The task was to find the biaxial strain in the (110) plane that brought the density of Sr2TaAlO6 (P4/mmm) to 6.52 g/cm³, within 0.01 g/cm³. Calculations were done with r2SCAN in VASP. The search was limited to the settings for which runs were possible, namely -0.75, 0, +0.75 and +1.5 %.

The search began at 0 %, with a result of 6.59 g/cm³. +0.75 % came next and gave 6.52 g/cm³. It was chosen because the value had been too high and stretching a crystal usually lowers its density. This met the target of 6.52 g/cm³ within the tolerance after two runs in total.